To identify which of 14 crystals that contain phosphorus reaches a Fermi velocity of 5.02 ×10⁵ m/s, within 0.30 ×10⁵ m/s, the candidates are calculated in turn with r2SCAN in GPAW 26.7.0. The candidates are listed below together with their volume per atom, taken from earlier calculations.

| candidate | volume per atom (Å³) |
|---|---|
| Al2PN (P-3m1) | 11.70 |
| TaP (rock salt) | 16.09 |
| RuPbAsP (P3m1) | 24.23 |
| MgCuPI (Pmm2) | 25.94 |
| WP (rock salt) | 15.13 |
| InBSbP (P3m1) | 20.64 |
| Co2P (antifluorite) | 11.21 |
| MgGeP2 (R-3m) | 17.75 |
| WP (wurtzite) | 16.41 |
| AlP (rock salt) | 16.13 |
| WP (zinc blende) | 19.56 |
| MgNiPI (Pmm2) | 24.47 |
| HfP2 (P6/mmm) | 16.05 |
| Ir2P (antifluorite) | 14.27 |

The choice is guided by earlier results for crystals that contain phosphorus, in which those with a larger volume per atom mostly have a lower Fermi velocity. For TaP, taken first, the Fermi velocity is found to be 7.64 ×10⁵ m/s. This is too high, so a crystal with a larger volume per atom is taken next: InBSbP, with 20.64 Å³. It gives 7.72 ×10⁵ m/s. The result for InBSbP moved away from the target, against the rule of thumb, so the volume per atom is not all that counts. The search is continued. Since the target has been exceeded, MgCuPI is chosen for its larger volume per atom of 25.94 Å³, and it gives 3.30 ×10⁵ m/s. A volume per atom of about 23.88 Å³ is estimated for the target by a straight line through the last two points. RuPbAsP, with 24.23 Å³, comes nearest and yields 5.07 ×10⁵ m/s. This crystal matches the target of 5.02 ×10⁵ m/s, and the search is stopped.